# Search for the pressure that gives ZnCuSn2O4 (P4mm) the wanted change in volume per atom

Using VASP with PBE+D3(BJ), a series of runs for ZnCuSn2O4 (P4mm) was made to locate the pressure that gives a change in volume per atom of -2.21 % to within 0.10 %. Runs are restricted to 0.5, 1, 1.5 and 2 GPa.

At 1.5 GPa, the initial value is -3.28 %. One value that is too low does not indicate how the setting should change, so 1 GPa is tried next and gives -2.28 %. With this value inside the tolerance, the search is complete.